### Searching crystals that contain oxygen for one with the wanted minimum direct gap

I looked for one of 9 crystals that contain oxygen with a minimum direct gap of 3.82 eV within 0.09 eV, calculating the candidates one by one with HSE06@PBE in GPAW. The structures had already been relaxed with PBEsol before any of these calculations.

The mean atomic mass of every candidate is already known and is listed below.

```
candidate  structure  mean atomic mass (u)
ZnWPb2O6       Fm-3m                  76.0
LaAl2BiO6        R32                  49.8
MgTeO4          Cmcm                  36.0
Y2Si2O7       P2_1/m                  31.5
LaYAl2O6        Imm2                  37.8
CaZrMoO6        P312                  35.9
CaWPb2O6       Fm-3m                  73.4
CaHfAl2O6       Imm2                  36.9
Ta2O5           Pmm2                  63.1
```

For crystals that contain oxygen, previous results suggest that where the mean atomic mass is higher, the minimum direct gap is mostly smaller. I let that guide the search.

The search began with LaAl2BiO6, giving 4.01 eV. With the result too high, I turned to Ta2O5, which has a higher mean atomic mass (63.1 u), and obtained 4.47 eV. With Ta2O5 the search went backwards, despite the rule of thumb, so the mean atomic mass evidently isn't everything. With the result too high, I turned to CaWPb2O6, which has a higher mean atomic mass (73.4 u), and obtained 4.06 eV. Being above the target, this pointed towards a higher mean atomic mass, so I took ZnWPb2O6 next, with a mean atomic mass of 76.0 u, and got 3.85 eV. This crystal fits the target, so no further candidates needed checking.